## Adjusting pressure to reach a set maximum zone-centre phonon frequency without LO shift for GeO2 (rutile)

For GeO2 (rutile), the pressure giving a maximum zone-centre phonon frequency without LO shift of 876 cm⁻¹ within 5 cm⁻¹ is sought by calculation (r2SCAN+D3(BJ)-ATM, the unnamed code). Settings that can be run are limited to 0, 5, 10 and 15 GPa.

First run at 0 GPa: 861 cm⁻¹.

The starting setting was the end of the available range, and its value was too low. The search can move in one direction only. Next: 10 GPa, giving 910 cm⁻¹.

From a linear estimate through the last two points, the target lies at about 3.1 GPa. The nearest setting available is 5 GPa, which gives 886 cm⁻¹.

Search ended without a match. The results for 0 GPa and 5 GPa, which are neighbouring settings, lie on either side of 876 cm⁻¹, both outside tolerance. 5 GPa is closest at 886 cm⁻¹. Interpolated setting for the target: about 3.0 GPa.